Question: which of these 10 crystals that contain zinc reaches a band gap of 0.762 eV, within 0.100 eV? I answer it by calculating candidates one by one with r2SCAN+rVV10 in the unnamed plane-wave code.

From earlier calculations, the candidates have the following volumes per atom.

\begin{tabular}{lr}
\hline
candidate & volume per atom (Å³) \\
\hline
Sr3Nb2ZnO9 (P-3m1) & 12.82 \\
ZnCr2S4 (spinel) & 17.68 \\
MgZn3O4 (P-4m2) & 11.70 \\
Sc3ZnO (Pm-3m) & 16.28 \\
MgZnSeS (P3m1) & 22.51 \\
ZnSiPbSe4 (I-4) & 28.40 \\
CsLiZnF4 (P4/mmm) & 15.76 \\
ZnSn3O4 (P4mm) & 17.03 \\
ZnPbTe2 (P6\_3mc) & 32.62 \\
ZnSnPbSe4 (I-4) & 30.65 \\
\hline
\end{tabular}

In earlier results for crystals that contain zinc, the band gap is mostly smaller when the volume per atom is larger. This tells me which candidate to try.

For MgZnSeS, my first candidate, I obtain 2.311 eV. Too high. I move to a larger volume per atom and choose ZnSnPbSe4 (30.65 Å³), which gives 0.781 eV. Answer: ZnSnPbSe4. Its value of 0.781 eV meets the target after two runs.